## A target formation energy among crystals of space group Amm2 that contain carbon

We search 9 crystals of space group Amm2 that contain carbon for a formation energy of 0.4041 eV/atom, within 0.0600 eV/atom, calculating one candidate after another with LDA in SIESTA. For each candidate, the mean nearest-neighbour distance is already known from earlier calculations, as listed here.

```json
[
  {"candidate": "TiW2CN2", "mean nearest-neighbour distance (Å)": 2.1410},
  {"candidate": "Ge7C", "mean nearest-neighbour distance (Å)": 2.2404},
  {"candidate": "VW2CN2", "mean nearest-neighbour distance (Å)": 2.1230},
  {"candidate": "In2W2PC", "mean nearest-neighbour distance (Å)": 2.4086},
  {"candidate": "CrW2CN2", "mean nearest-neighbour distance (Å)": 2.1102},
  {"candidate": "Ta2Nb3C2N3", "mean nearest-neighbour distance (Å)": 2.2076},
  {"candidate": "W2MoSiC2", "mean nearest-neighbour distance (Å)": 2.2308},
  {"candidate": "TaW2CN2", "mean nearest-neighbour distance (Å)": 2.1702},
  {"candidate": "Ta2VCN2", "mean nearest-neighbour distance (Å)": 1.9859}
]
```

Earlier results for crystals of space group Amm2 that contain carbon show that those with a larger mean nearest-neighbour distance mostly have a higher formation energy. We use this to choose the next candidate.

The first candidate is TaW2CN2, and its formation energy comes out as -0.8709 eV/atom.

Below the target, so a larger mean nearest-neighbour distance is next: Ge7C with 2.2404 Å. Result: 0.4173 eV/atom.

This is the crystal we were after, found after two runs.